The question is which of 10 crystals that contain silver has a Fermi velocity of 2.39 ×10⁵ m/s, within 0.30 ×10⁵ m/s. The Fermi velocity is calculated with r2SCAN in the unnamed plane-wave code, one candidate after the other. The table lists the mean nearest-neighbour distance of each candidate from earlier calculations.

| candidate | mean nearest-neighbour distance (Å) |
|---|---|
| Al3Ag (P4/mmm) | 2.836 |
| MnAg (CsCl type) | 2.787 |
| CuAgSn (R3m) | 2.679 |
| AgSb (WC type) | 3.017 |
| AgW (CsCl type) | 2.766 |
| NiAgW2 (Pmmm) | 2.579 |
| Ta3Ag (P2/m) | 2.743 |
| NiAgO2 (R-3m) | 1.982 |
| CoCuAgSn (Pmmm) | 2.644 |
| Ag3Sn (I4/mmm) | 2.984 |

Earlier results for crystals that contain silver show that those with a larger mean nearest-neighbour distance mostly have a higher Fermi velocity. This guides the choice. We start with Ag3Sn. It gives 9.58 ×10⁵ m/s. Above the target, so we move to a smaller mean nearest-neighbour distance. NiAgW2 has 2.579 Å and gives 3.96 ×10⁵ m/s. The result is above the target. Next is NiAgO2, whose mean nearest-neighbour distance is smaller, at 1.982 Å. It gives 2.55 ×10⁵ m/s. Result: NiAgO2, with 2.55 ×10⁵ m/s. This meets the target of 2.39 ×10⁵ m/s.